Search over share of Nb replaced by W for a specified density of HfNb3O8 (Pmmm)

The task is to find the share of Nb replaced by W at which the density of HfNb3O8 (Pmmm) reaches 10.36 g/cm³, to within 0.20 g/cm³. Calculations with PBEsol in VASP are used to answer it. For this study, calculations are possible at 0, 33.3, 66.7 and 100 % and at no other setting.

The first run, at 66.7 %, gives 9.16 g/cm³. That is too low. To establish the direction, a second run at 100 % was made, giving 10.41 g/cm³. The result is within tolerance of the target of 10.36 g/cm³, and the search closes here. An interpolation between the results places an exact 10.36 g/cm³ at about 98.7 %.